Problem: among 13 crystals of space group Cm that contain nitrogen, find one with a band gap within 0.1 eV of 1.1 eV. Method: LDA, in SIESTA, calculating one candidate after another. A relaxation with PBEsol preceded these calculations and provided the crystal structures.

To guide the search, we use the mean atomic mass of each candidate, which is already available:

```
candidate    mean atomic mass (u)
YSc3InN5                    40.86
Sc3Al2InN6                  32.31
Hf2Si3GeN8                  44.71
AlGa2BN4                    29.16
Al2In3SbN4                  57.62
ScGa2BN4                    31.41
TaNbCN                      74.97
GaIn3N4                     58.78
GaAl3N4                     25.84
ScAl3Ga2N6                  29.12
Zr2Nb3C2N3                  52.72
AlBPN                       20.69
Al5Ga3As5N3                 47.54
```

We can be guided by a trend seen before in crystals of space group Cm that contain nitrogen: those with a higher mean atomic mass mostly have a smaller band gap. For the first candidate, YSc3InN5, we obtain a band gap of 0.6 eV. We are below the target, so we move to Sc3Al2InN6, with a lower mean atomic mass of 32.31 u. Its result is 1.1 eV. This is the crystal we were looking for, so the search ends after two runs.